Which of 13 arsenic-doped crystals has a substitution energy of 1.8 eV, within 0.1 eV? We calculate the substitution energy one candidate at a time with PET-OMat-S in UPET 0.3.1.

Each candidate's change in volume per atom, taken from earlier calculations, is listed in the table.

```
candidate    crystal structure                                                              defect  change in volume (%)
Zr2Ge2PCl                 P4mm                                          As-doped, cell of 24 atoms                   0.2
Pb4Se3S                   R-3m                                          As-doped, cell of 32 atoms                  −0.6
PaSO              half-Heusler                                          As-doped, cell of 24 atoms                   2.8
MoSiC2                    P3m1                                          As-doped, cell of 32 atoms                   3.3
AlAgSeS                    R3m  As-doped, +3% biaxial strain in the (0001) plane, cell of 28 atoms                   0.4
SrLi2HfGe2               P-62m                                          As-doped, cell of 36 atoms                  −0.2
SrZn2P2                  P-3m1                                          As-doped, cell of 30 atoms                   0.8
Si4GeC                    P3m1  As-doped, −2% biaxial strain in the (0001) plane, cell of 24 atoms                  −0.1
Zn2Cd4Se3S3               P3m1                                          As-doped, cell of 36 atoms                   0.8
BaLaAuSi3                 Amm2                                          As-doped, cell of 24 atoms                   0.7
MgCdSeS                   Pmm2                                          As-doped, cell of 32 atoms                   1.3
Al4C3                     R-3m                                          As-doped, cell of 63 atoms                   1.0
ZnGaNO                  Pca2_1                                          As-doped, cell of 32 atoms                   4.8
```

The choice is guided by earlier results for arsenic-doped crystals: those with a larger change in volume per atom mostly have a higher substitution energy.

The calculation begins with As-doped Pb4Se3S and yields 1.4 eV.

The result falls short of the target. Next is As-doped Si4GeC, with a larger change in volume per atom of −0.1 %, which yields −0.1 eV.

Contrary to the rule of thumb, As-doped Si4GeC moved the result away from the target. The change in volume per atom alone does not decide, and the search goes on. To raise the result, the next candidate has a larger change in volume per atom: As-doped PaSO at 2.8 %, yielding 1.8 eV.

This crystal meets the target of 1.8 eV, ending the search after three runs.